## Screening crystals that contain arsenic for a given Debye temperature

Which of the 12 crystals that contain arsenic has a Debye temperature of 249 K, to within 9 K? Calculations with PBE in VASP answer this, taking one candidate at a time.

Known volume per atom of the candidates (earlier calculations):

```
candidate     structure  volume per atom (Å³)
Al3InSb2AsP        Pmm2                  27.4
Al2Ga2SbAs2P       Amm2                  24.5
Al5As2P3          I-4m2                  21.9
AlInSbAs             Pm                  29.7
NaCuAs         P6_3/mmc                  21.0
Al2AsP             R-3m                  17.5
AlGeAsSe         P4/mmm                  20.4
NaLaAsI          P4/mmm                  31.6
B6As2PN3           P31m                   9.5
Al4SbAsP2          Amm2                  23.7
Ti4Co4SbAs3       P-43m                  15.3
Al2BiAs           P-4m2                  28.0
```

Rule from earlier results, limited to crystals that contain arsenic: a larger volume per atom mostly goes with a lower Debye temperature. This rule guides the choice.

1. Starting with Al2AsP, the calculated Debye temperature is 454 K.
2. The value is above the target, which calls for a larger volume per atom. Al2Ga2SbAs2P, at 24.5 Å³, gives 342 K.
3. A straight line through the last two results puts the target at a volume per atom of about 30.3 Å³. Of the crystals left, AlInSbAs comes nearest, with 29.7 Å³, and gives 250 K.

The tolerance is met, and this crystal is the one looked for. The search took three runs.